**Crystals of space group C2/m: selection by longitudinal speed of sound**

Among 12 crystals of space group C2/m, a crystal is sought whose longitudinal speed of sound is 7.86 km/s, within 0.20 km/s. Each candidate is calculated in turn with PET-OMAD-S, using UPET.

The table below lists the mean nearest-neighbour distance for each candidate, taken from earlier calculations.

```
candidate   mean nearest-neighbour distance (Å)
HfTa2W2C5                                  2.18
HfMoN2                                     2.18
Pb7SeS6                                    2.95
Ta2Nb2VN5                                  2.13
Al3Cu                                      2.65
Mg3As2                                     2.66
NaTlSb2Se4                                 2.87
YScAl2N4                                   2.11
Y9Sc2InN12                                 2.36
ZrHf5N6                                    2.23
GeSn4PbSe6                                 2.90
Al3Cu4                                     2.53
```

The choice is guided by earlier results for crystals of space group C2/m: in these, a larger mean nearest-neighbour distance mostly accompanies a lower longitudinal speed of sound. First, Al3Cu is calculated, giving 5.80 km/s. As the value is below the target, ZrHf5N6 is tried next, having a smaller mean nearest-neighbour distance (2.23 Å). It yields 6.00 km/s. The result falls short of the target, so the search turns to a smaller mean nearest-neighbour distance. With YScAl2N4, whose mean nearest-neighbour distance is 2.11 Å, the value is 8.43 km/s. A linear estimate places the target at a mean nearest-neighbour distance of about 2.14 Å. Among the remaining candidates, Ta2Nb2VN5 is nearest with 2.13 Å, and its result is 6.46 km/s. Status: no match. Wanted mean nearest-neighbour distance: between 2.11 Å and 2.13 Å, as inferred from the results so far and the search rule. Untried candidates in that range: none. Closest result: YScAl2N4, 8.43 km/s.